### Screening crystals that contain vanadium by Debye temperature

Which of 13 crystals that contain vanadium has a Debye temperature of 481 K, within 10 K? The Debye temperature is calculated with CHGNet 0.3.0 in the chgnet package, one candidate at a time.

The table lists the volume per atom for each candidate, taken from earlier calculations.

| candidate | volume per atom (Å³) |
|---|---|
| V3GeS4O (P-6m2) | 17.49 |
| VRu (CsCl type) | 13.68 |
| Ca2VGeO6 (P4/mmm) | 11.16 |
| MgVO3 (cubic perovskite) | 10.97 |
| HfV3O8 (P2/m) | 10.92 |
| Ta3VO8 (P2/m) | 12.20 |
| Ca2ScVO6 (P2_1/c) | 11.92 |
| K2La2V3O10 (I4/mmm) | 13.32 |
| TaV3O8 (C2/m) | 10.88 |
| TaNb2VO8 (P-1) | 12.15 |
| Ca2VSbO6 (P2_1/c) | 12.21 |
| VPbNO2 (P4/mmm) | 11.97 |
| ZrV (CsCl type) | 18.42 |

Earlier results for crystals that contain vanadium show that a larger volume per atom mostly goes with a lower Debye temperature. This guides the choice.

The first candidate is VPbNO2, with a Debye temperature of 422 K. Too low, so the search moves to a smaller volume per atom and takes TaV3O8 (10.88 Å³), which yields 475 K. This crystal fits the target, and no further candidates are needed.